Finding the biaxial strain in the (001) plane at which AlGa2N3 (I-4m2) attains a chosen mean nearest-neighbour distance

The aim here is to find at which biaxial strain in the (001) plane the mean nearest-neighbour distance of AlGa2N3 (I-4m2) comes to 1.9219 Å, within 0.0006 Å. I answer this with PBEsol calculations in VASP. Calculations can be carried out only at the following settings: -1, -0.5, 0, +0.5 and +1 %.

The initial calculation at -0.5 % resulted in 1.9177 Å.

Given that stretching a crystal usually moves its atoms apart, and that the value so far was too low, the appropriate next setting was +0.5 %. At this setting I found 1.9236 Å.

A straight line through the last two runs reaches the target at about +0.21 %. The nearest available setting is 0 %, which gave 1.9206 Å.

For the adjacent settings 0 % and +0.5 %, the results enclose 1.9219 Å but remain outside the tolerance. I found the closest agreement for 0 %, with 1.9206 Å. Linear interpolation between 0 % and +0.5 % suggests that the target corresponds to about +0.22 %.